**Pressure needed to reach a target phonon-limited resistivity at 300 K in WC (WC type)**

For WC (WC type), the question is which pressure gives a phonon-limited resistivity at 300 K of 10.45 μΩ cm, within 0.05 μΩ cm. Calculations with PBEsol, run in the unnamed plane-wave code, are used to answer it. The data set covers the settings 0, 2.5, 5 and 7.5 GPa and no others.

We begin at 0 GPa, where the calculation gives 11.12 μΩ cm.

The search began at one boundary of the settings, where the value proved too high. Moving to the only side left, it tries 5 GPa and finds 10.46 μΩ cm.

This is close enough to 10.45 μΩ cm to stop, after two runs in total.